Volume per atom of Ta4VC5 (C2/m) and the pressure required for a given value

The task is to find the pressure at which Ta4VC5 (C2/m) has a volume per atom of 10.44 Å³, to within 0.01 Å³. The answer is sought through PBE calculations in CP2K. The settings open to calculation are restricted to 0, 3, 6 and 9 GPa.

The initial run is made at 0 GPa and gives 10.73 Å³.
Given that pressure lowers the volume per atom, a value that is too high points towards 6 GPa. The run at that setting gives 10.53 Å³.
Linear estimation from the last two runs suggests 8.7 GPa. Taking the nearest available setting, 9 GPa, one obtains 10.44 Å³.
This falls within the tolerance of the target, so the search ends.